What we set out to find was the strain along [010] under uniaxial stress that brought the density of Re3B (Cmcm) to 18.82 g/cm³ within 0.01 g/cm³, using PBE calculations in the unnamed code. Only the settings 0, +1, +2 and +3 % are admissible for the calculations.

At 0 %, the starting point, the calculation gave 18.88 g/cm³. Since stretching a crystal usually lowers its density, and our value was too high, we went to +2 % next. It came out at 18.75 g/cm³. Joining the last two results with a straight line pointed to about +0.9 % for the target. The run at +1 %, the nearest available setting, gave 18.82 g/cm³. That fell inside the tolerance, and we were done after three runs.